We search among 11 crystals of space group Pm-3m for one with a density of 7.60 g/cm³ within 0.20 g/cm³, computing one candidate at a time with PW91 in GPAW 26.7.0.

The mean atomic mass is already known for every candidate. The table lists it:

```json
[
  {"candidate": "Na4H3F", "mean atomic mass (u)": 14},
  {"candidate": "Lu4Se3S", "mean atomic mass (u)": 121},
  {"candidate": "Zr3TaC4", "mean atomic mass (u)": 63},
  {"candidate": "Zr3HfC4", "mean atomic mass (u)": 63},
  {"candidate": "Zr3VC4", "mean atomic mass (u)": 47},
  {"candidate": "Pb4Te3Se", "mean atomic mass (u)": 161},
  {"candidate": "Zr3NbC4", "mean atomic mass (u)": 52},
  {"candidate": "Mg3ZnO4", "mean atomic mass (u)": 25},
  {"candidate": "Zr4Se3S", "mean atomic mass (u)": 79},
  {"candidate": "Na4HF3", "mean atomic mass (u)": 19},
  {"candidate": "MgZn3O4", "mean atomic mass (u)": 36}
]
```

The choice follows a trend seen in earlier results for crystals of space group Pm-3m. Those with a higher mean atomic mass mostly also have a higher density. For Mg3ZnO4, the first candidate, we obtain a density of 4.32 g/cm³. Too low. Next comes Zr4Se3S, with a higher mean atomic mass of 79 u. We obtain 6.61 g/cm³. To raise the result, we pick Lu4Se3S, whose mean atomic mass is higher at 121 u. The calculation gives 9.28 g/cm³. The search ends here without a match. The results so far and the search rule place the wanted mean atomic mass between 79 u and 121 u, but none of the untried candidates falls in that range. The closest value comes from Zr4Se3S, at 6.61 g/cm³.